In this exercise we ask at which pressure the mean nearest-neighbour distance of ZrGeO4 (I-4m2) reaches 1.956 Å, within 0.002 Å. We answer it with PBE calculations in CP2K. The available settings are limited to 0, 2, 4, 6 and 8 GPa.

As a starting point we take 0 GPa, which gives 1.965 Å.

With the result too high, we use a piece of physics: pressure usually brings the atoms closer together. That puts the next setting at 2 GPa, and the calculation gives 1.957 Å.

That is close enough to the target of 1.956 Å, and we can stop.